This section looks for the biaxial strain in the (001) plane that brings the volume per atom of Ga2SbAs (P-4m2) to 26.993 Å³ within 0.020 Å³. Each run is a PBE calculation in VASP 6.6.1. You can pick from -0.5, 0, +0.5 and +1 %, and no other settings are possible for the runs.

Starting at 0 %, we obtain 26.828 Å³. The result so far is too low. Since stretching a crystal usually gives it more volume, the next run uses +0.5 %, which gives 26.983 Å³. This is within the tolerance of the target, so the search stops here.